For Si3GeSnC3 (Pm), the biaxial strain in the (010) plane giving a volume per atom of 13.36 Å³ (within 0.02 Å³) is determined by LDA calculations in VASP 6.6.1. Runs can be made at -2.4, -1.6, -0.8 and 0 % and at no other settings.

The run at 0 % comes first and gives 13.65 Å³. The current value is too high, and stretching a crystal usually gives it more volume. The search therefore moves to −0.8 %, which yields 13.50 Å³. A straight line through the last two runs reaches the target at about −1.55 %. The nearest available setting, −1.6 %, gives 13.35 Å³. This satisfies the target within tolerance, and the search ends.